# Targeting a specified electron affinity in Na2BrCl (R-3m) through control of thickness of a film with (11-20) faces

This search seeks the thickness of a film with (11-20) faces for which Na2BrCl (R-3m) has an electron affinity of 1.95 eV, with a tolerance of 0.01 eV. Each run is a PBE+D4 calculation performed in CP2K. All structures were first relaxed using LDA, and the present calculations were performed on these relaxed structures. Within this study, a crystal can be evaluated at 4, 8, 11.9 and 15.9 Å only.

Starting at 4 Å, one obtains 2.10 eV. The initial calculation was made at an extreme setting and produced a value above the target. This leaves only settings on one side, and the search proceeds to 11.9 Å, for which the result is 1.99 eV. The last step moved in the right direction but not far enough. The next run is therefore made further on, at 15.9 Å, and gives 1.95 eV. With this result inside the tolerance, the search is complete after three runs.